# Worked example: finding the strain along [010] under uniaxial stress at which Li5PS4Cl2 (Amm2) reaches a chosen volume per atom

In this exercise we ask at which strain along [010] under uniaxial stress the volume per atom of Li5PS4Cl2 (Amm2) reaches 18.11 Å³, within 0.02 Å³. We answer it with PBEsol calculations in GPAW. For this exercise, a calculation can be done at -4.5, -3, -1.5 and 0 %, but not in between or beyond these values.

At 0 %, the first calculation gives 18.26 Å³.
The current value is too high, and stretching a crystal usually gives it more volume. Both together point to −3 % as the next setting. Running it gives 18.04 Å³.
A linear estimate from the last two runs puts the target at roughly −2.0 %. The nearest setting we can use is −1.5 %, which gives 18.15 Å³.
Settings −3 % and −1.5 % sit next to each other and bracket the target of 18.11 Å³, but both results fall outside the tolerance. So there is no setting to report, only the closest one, −1.5 %, which gives 18.15 Å³. Interpolating linearly between the two gives an estimate of about −2.0 %.

The table below lists every run described above, in the order in which it was made.

| strain (%) | volume per atom (Å³) |
|---|---|
| 0 | 18.26 |
| −3 | 18.04 |
| −1.5 | 18.15 |